## Share of Se replaced by S required for a chosen formation energy in Ag4TeSe5 (I4/m)

Target: a formation energy of -0.052 eV/atom for Ag4TeSe5 (I4/m), to within 0.001 eV/atom, by varying the share of Se replaced by S. Calculations were done with r2SCAN in VASP 6.6.1. We can carry out calculations at 0, 40, 60, 80 and 100 %, and at no other settings.

The run at 100 % comes out at -0.046 eV/atom.

Starting from an extreme setting gave a value above the target. That leaves only the settings on one side, and 80 % comes next, at -0.049 eV/atom.

Drawing a straight line through the last two results suggests about 60 %. The nearest setting we can use is 60 %, giving -0.052 eV/atom.

That falls within the tolerance, which ends the search after three runs.